**Reaching a target density in WSeS (P-3m1) by varying the biaxial strain in the (0001) plane**

The question addressed by these PET-OMat-S+D3(BJ) calculations in UPET is at which biaxial strain in the (0001) plane the density of WSeS (P-3m1) equals 8.401 g/cm³, within a tolerance of 0.030 g/cm³. Only the settings -2.4, -1.2, 0, +1.2 and +2.4 % were available for the runs.

At 0 %, the first calculation gives a value of 8.684 g/cm³.

At this point the result is too high. It is known that stretching a crystal usually lowers its density. This points the search toward +2.4 %, where the value is 8.387 g/cm³.

This meets the target of 8.401 g/cm³ within the tolerance, so the search stops after two runs.

Interpolation between the calculated runs gives about +2.29 % as the setting for exactly 8.401 g/cm³.